The work function is to be calculated, candidate by candidate, for 11 films with (010) faces that contain silicon until one matches 4.74 eV within 0.04 eV. All runs use PBEsol in the unnamed code. The table lists the mean nearest-neighbour distance for every candidate, taken from previous calculations.

| candidate | crystal structure | film | mean nearest-neighbour distance (Å) |
|---|---|---|---|
| ZrTi2Si3(010) | – | 12 Å, Zr at the surface | 2.63 |
| NiPtSiGe(010) | P2_1/m | 7.1 Å | 2.31 |
| TiPtSi(010) | Pnma | 7.6 Å | 2.44 |
| CoNiSiGe(010) | Pmc2_1 | 11.6 Å | 2.26 |
| PdPtSi2(010) | Pmc2_1 | 12.0 Å | 2.40 |
| VCo2WSi2(010) | Pmc2_1 | 6.8 Å | 2.32 |
| Ti2SiGe(010) | – | 7 Å, Ge at the surface | 2.61 |
| Co2Pd4Si3(010) | Amm2 | 15.5 Å | 2.33 |
| TiTaSi2(010) | – | 10 Å, Ta at the surface | 2.46 |
| VCoSi(010) | Pnma | 5.3 Å | 2.27 |
| TiSiGe(010) | Fdd2 | 8.6 Å | 2.54 |

The choice of the next candidate follows a trend seen in earlier results for films with (010) faces that contain silicon: a larger mean nearest-neighbour distance mostly accompanies a smaller work function.

1. Starting with NiPtSiGe(010), we obtain a work function of 4.82 eV.
2. This is too high, so a crystal with a larger mean nearest-neighbour distance follows: Co2Pd4Si3(010), with 2.33 Å. It gives 4.87 eV.
3. The result for Co2Pd4Si3(010) moved away from the target, against the rule of thumb, so mean nearest-neighbour distance does not account for everything. Since the value lies above the target, we choose PdPtSi2(010), a crystal with a larger mean nearest-neighbour distance (2.40 Å). It returns 4.81 eV.
4. Drawing a straight line through the last two results suggests a mean nearest-neighbour distance near 2.48 Å. The nearest remaining candidate is TiTaSi2(010) (2.46 Å), giving 4.24 eV.
5. The last two results, joined by a straight line, point to a mean nearest-neighbour distance of roughly 2.41 Å. TiPtSi(010), with 2.44 Å, is nearest among those left and returns 4.73 eV.

This is the crystal sought, and the search ends after five runs.